Finding the pressure at which AlCu3 (Fm-3m) reaches a given mean nearest-neighbour distance

Using PBEsol in the unnamed plane-wave code, we search for the pressure at which the mean nearest-neighbour distance of AlCu3 (Fm-3m) lies within 0.0040 Å of 2.4503 Å. Only the settings 0, 5, 10, 15 and 20 GPa are open to calculation, so the search proceeds over this list alone.

A first calculation at 20 GPa yields 2.4126 Å.

So far the value is too low. Since pressure usually brings the atoms closer together, the next setting should lie on the side that corrects this, and we therefore try 15 GPa, which gives 2.4302 Å.

The straight line through the two latest runs meets the target at about 9.3 GPa. Taking the nearest available setting, 10 GPa, we find 2.4497 Å.

That is close enough to 2.4503 Å to meet the tolerance, and the search is therefore finished.